## Searching among crystals that contain zirconium for a prescribed volume per atom

Which of 11 crystals that contain zirconium has a volume per atom of 16.17 Å³, within 0.50 Å³, is examined here with PBEsol in VASP 6.6.1, the volume per atom being calculated for one candidate at a time. The following table gives the mean atomic mass of every candidate, which is known in advance.

| candidate | mean atomic mass (u) |
|---|---|
| ZrC (Cmmm) | 51.62 |
| ZrTiN2 (P4/mmm) | 41.78 |
| ZrB (rock salt) | 51.02 |
| ZrNbFe4 (F-43m) | 67.92 |
| Ba4ZrHf3O12 (C2/m) | 68.40 |
| ZrF6 (Fm-3m) | 29.32 |
| ZrTl2 (P6/mmm) | 166.66 |
| Zr2O (P6_3/mmc) | 66.15 |
| ZrTiSe4 (P2/m) | 75.83 |
| ZrH3 (Cu3Au type) | 23.56 |
| ZrSi2 (P6/mmm) | 49.13 |

The choice of candidates was guided by earlier results for crystals that contain zirconium, according to which those with a higher mean atomic mass mostly show a larger volume per atom.

1. The first candidate is ZrB, for which a volume per atom of 14.37 Å³ is obtained.
2. This result is too low, so a crystal with a higher mean atomic mass is taken next: Zr2O, with a mean atomic mass of 66.15 u. It gives 15.89 Å³.

The target of 16.17 Å³ is reached within the tolerance, and the search was completed after two runs with this crystal.